# Search over biaxial strain in the (010) plane for a specified mean nearest-neighbour distance of Sr3ZrSn2O9 (Cmmm)

The aim is to establish, by PET-OMAD-S calculations in UPET, the biaxial strain in the (010) plane at which the mean nearest-neighbour distance of Sr3ZrSn2O9 (Cmmm) equals 2.196 Å to within 0.001 Å. Runs are limited to -2, -1, 0, +1 and +2 %, and no intermediate settings are available.

The initial run was made at 0 % and gave 2.191 Å.

The result stands too low, and stretching a crystal usually moves its atoms apart. On that basis +1 % is chosen next and gives 2.196 Å. +1 % gives 2.196 Å, which satisfies the target. In total, two runs were needed.